For AuSn (NiAs type), the share of Sn replaced by Ti is sought at which the lattice parameter a equals 4.338 Å to within 0.004 Å. The runs were made in VASP with r2SCAN. The choice of setting is confined to 0, 6.25, 12.5 and 25 %, as runs cannot be performed anywhere else.

A first run was made at 12.5 %, giving 4.321 Å.

As the value is too low and the direction could not yet be judged, a second run was carried out at 25 %. A value of 4.286 Å was obtained.

A straight line through the last two runs reaches the target at about 6.4 %. The nearest available setting, 6.25 %, was run next and gave 4.336 Å.

The tolerance is met, so the search is ended here.